Screening of crystals that contain europium for a target maximum atomic spin moment

This section describes a search among 13 crystals that contain europium for a maximum atomic spin moment of 6.68 μB (tolerance 0.01 μB). Candidates were calculated sequentially with PBEsol in VASP.

The table below gives the volume per atom of each candidate, taken from earlier calculations.

```
candidate           volume per atom (Å³)
LaEuP2O8 (I-4m2)                   13.13
EuPdSb (P6_3/mmc)                  23.97
EuAl2Si2 (P-3m1)                   20.57
EuZnGe (Immm)                      21.35
KEuAu2As2 (P-3m1)                  24.73
Eu4Se3S (Pm-3m)                    25.73
EuZn2SbP (P3m1)                    21.93
EuCd (R-3m)                        29.78
BaEuCoAgAs2 (Pmm2)                 23.32
EuCo2P2 (I4/mmm)                   13.98
EuCdHgPd (F-43m)                   21.54
EuVSO2 (P4/mmm)                    13.79
EuAg3Au2 (Cmmm)                    20.24
```

The choice of the next candidate draws on earlier results for crystals that contain europium, in which a larger volume per atom was mostly accompanied by a larger maximum atomic spin moment.

We began with KEuAu2As2, obtaining a maximum atomic spin moment of 6.44 μB. The value lies below the target. The next candidate, EuCd, has a larger volume per atom of 29.78 Å³ and yields 6.71 μB. The value lies above the target. The next candidate, Eu4Se3S, has a smaller volume per atom of 25.73 Å³ and yields 6.56 μB. Although the rule guiding the search, combined with the results of three runs, indicates that the desired crystal should have a volume per atom of between 25.73 Å³ and 29.78 Å³, none of the candidates still to be tried lies in that range, and the search therefore ends here. The value closest to the target of 6.68 μB was 6.71 μB, for EuCd.